Calculations with B3LYP in VASP 6.6.1 are used to find the biaxial strain in the (100) plane at which GeSnO4 (P2/c) has a minimum direct gap of 4.22 eV, within 0.02 eV. Before these calculations, the structures were relaxed with r2SCAN. Runs are possible only at the following settings: -3.6, -2.4, -1.2 and 0 %.

A value of 3.82 eV results from the initial run at 0 %. −1.2 % was chosen next and gave 3.99 eV. It was selected because the first run, made at an extreme setting, gave a value that was too low, which leaves only the settings on one side. From a straight line through the two most recent results, the target is expected near −2.8 %. At −2.4 %, the closest available setting, 4.12 eV is obtained. The last two runs, joined by a straight line, point to about −3.3 %. The nearest setting that can be used is −3.6 %, where 4.22 eV is found. The search is concluded after four runs. The setting −3.6 % gives 4.22 eV, which meets the target of 4.22 eV.